Search over biaxial strain in the (110) plane for a chosen band gap of SiO2 (rutile)

Question: at which biaxial strain in the (110) plane does the band gap of SiO2 (rutile) reach 6.8 eV, within 0.1 eV? I answer it with HSE06 calculations in VASP. The geometries come from an earlier relaxation with PBEsol. Runs are possible at 0, +1, +2 and +3 % only, so I have to work with those points.

At +3 % the first run gives 6.5 eV.

My first run was at one end of the range of settings, and its value came out too low. That leaves only settings on one side, so I ran +2 % next. It gives 6.8 eV.

This is close enough to 6.8 eV, and the search ends.